### A crystal with a chosen density of states near the Fermi level among crystals of space group P4mm

There are 16 crystals of space group P4mm to choose from. We want one with a density of states near the Fermi level of 1.40 states/eV per atom, give or take 0.03 states/eV per atom. We calculate one candidate at a time with PBE in GPAW. We already have the volume per atom for each candidate from earlier calculations. Here they are.

| candidate | volume per atom (Å³) |
|---|---|
| MgTiOs2C4 | 11.9 |
| Ag4SbAs | 20.4 |
| Sn3Sb5 | 30.4 |
| TiTaCoRu | 14.7 |
| ZnAlCd | 19.1 |
| NiPtSiGe | 14.2 |
| Mn2Co3Ni3 | 11.2 |
| Cd3CoNi3Ag | 15.4 |
| Cu4SbAs | 15.7 |
| TiMoGe2 | 15.7 |
| BaSrAl7Ge | 23.0 |
| MgCu3S4 | 19.2 |
| Zn4CdTe4Se | 31.3 |
| LiZnAl | 17.2 |
| SrZrCu4Si4 | 16.1 |
| MnCr3AlGa | 12.4 |

For crystals of space group P4mm, earlier results show that the volume per atom and the density of states near the Fermi level mostly move in opposite ways. So a larger volume per atom points to a lower density of states near the Fermi level. I chose candidates with this in mind.

1. The search begins with Ag4SbAs. Its density of states near the Fermi level is 0.42 states/eV per atom.
2. The result is below the target. The next candidate should have a smaller volume per atom. We choose Mn2Co3Ni3, at 11.2 Å³. It gives 1.40 states/eV per atom.

That matches the target of 1.40 states/eV per atom within the tolerance. The search ends with this crystal.